Picking a crystal from the crystals with the half-Heusler structure by its elastic constant C44

Goal: among 10 crystals with the half-Heusler structure, one with an elastic constant C44 of 89.1 GPa, within 3.0 GPa. I run PET-OMat-S in UPET on the candidates one after the other.

I collected the formation energy of the candidates from earlier calculations:

<table>
<tr><th>candidate</th><th>formation energy (eV/atom)</th></tr>
<tr><td>ScAuGe</td><td>-0.708</td></tr>
<tr><td>NiSiGe</td><td>-0.227</td></tr>
<tr><td>ZrPdGe</td><td>-0.779</td></tr>
<tr><td>TiPdGe</td><td>-0.619</td></tr>
<tr><td>HfNiSi</td><td>-0.807</td></tr>
<tr><td>ZnCuP</td><td>-0.081</td></tr>
<tr><td>BaSrGe</td><td>-0.480</td></tr>
<tr><td>ScPtSb</td><td>-1.148</td></tr>
<tr><td>SrCuSb</td><td>-0.534</td></tr>
<tr><td>HfPdGe</td><td>-0.720</td></tr>
</table>

Previous results for crystals with the half-Heusler structure link a higher formation energy with a lower elastic constant C44 in most cases, and I choose the next candidate with that in mind. Candidate 1 is HfPdGe. Result: 69.1 GPa. To bring the value up I chose HfNiSi, whose formation energy of -0.807 eV/atom is lower. Its result is 90.3 GPa. This is within tolerance, so the search ends here after two runs.